# Density of states near the Fermi level across crystals that contain iridium and the search for a target value

Among 9 crystals that contain iridium, I looked for one with a density of states near the Fermi level of 0.378 states/eV per atom to within 0.030 states/eV per atom. The calculations were done with r2SCAN in VASP 6.6.1, one candidate at a time. I should mention that the geometries were relaxed with PBEsol before these calculations were done. Here are the candidates with their mean atomic masses, which are known in advance:

```
candidate	structure	mean atomic mass (u)
ZrIr3Si3Ge	Pm	103.10
PtIr3	P6_3/mmc	192.94
IrSi	CsCl type	110.15
ScIr3	Cu3Au type	155.40
Ga2Cd4AgIr	R3m	111.15
Ir3Ru7	P3m1	128.42
NiIrSi2	Pmm2	76.77
Co2IrSi3	P4/mmm	65.72
AlCuIr	Fmmm	94.25
```

What helps here is that, for crystals that contain iridium, earlier results show a higher mean atomic mass mostly going with a higher density of states near the Fermi level. I picked candidates on that basis.

1. Starting with ScIr3, the result was 0.960 states/eV per atom.
2. Since the result is above the target, I moved to a lower mean atomic mass and took ZrIr3Si3Ge (103.10 u), which gave 0.266 states/eV per atom.
3. Drawing a straight line through the last two results, the target should lie near a mean atomic mass of 111.54 u. The closest remaining candidate is Ga2Cd4AgIr (111.15 u), which gave 0.376 states/eV per atom.

That matches the target of 0.378 states/eV per atom within the tolerance, so this is the crystal I was looking for. It took three runs to find it.